We seek, among 15 crystals that contain aluminium, one whose shear modulus is 44 GPa within 4 GPa, calculating the shear modulus of one candidate at a time with PBEsol in VASP 6.6.1.

Values of formation energy from earlier calculations are as follows.

| candidate | structure | formation energy (eV/atom) |
|---|---|---|
| AlGa2InAs4 | P-42m | −0.2989 |
| Al5InP6 | Pmm2 | −0.5060 |
| AlInP2 | P-4m2 | −0.3742 |
| AlPt | P2_13 | −1.0577 |
| ZrAlAu | half-Heusler | −0.5993 |
| Al2Ga4Sb3As3 | P3m1 | −0.2113 |
| AlIn3As4 | P3m1 | −0.2261 |
| AlIn2AsP2 | I-4m2 | −0.2986 |
| YSc2AlN4 | P2/m | −1.6808 |
| AlIn3SbAs3 | P3m1 | −0.1565 |
| HfTaAlC | P-6m2 | −0.6792 |
| AlGa2SbP2 | P3m1 | −0.2813 |
| AlMo3 | Pm-3n | −0.2433 |
| AlNiCu2 | F-43m | −0.2823 |
| Al4PN3 | P-43m | −0.9969 |

In earlier results for crystals that contain aluminium, the shear modulus is mostly lower where the formation energy is higher. This is used to select among the candidates. Starting with Al4PN3, the shear modulus comes out as 82 GPa. The result exceeds the target. Next: ZrAlAu, whose formation energy is higher (−0.5993 eV/atom). Result: 58 GPa. Linear estimate from the last two results: formation energy about −0.3674 eV/atom. Closest remaining candidate: AlInP2, at −0.3742 eV/atom. Result: 38 GPa. The last two results, joined by a straight line, place the target near a formation energy of −0.4417 eV/atom. Al5InP6, with −0.5060 eV/atom, comes nearest and gives 43 GPa. The target is 44 GPa, and this crystal meets it. Total: four runs.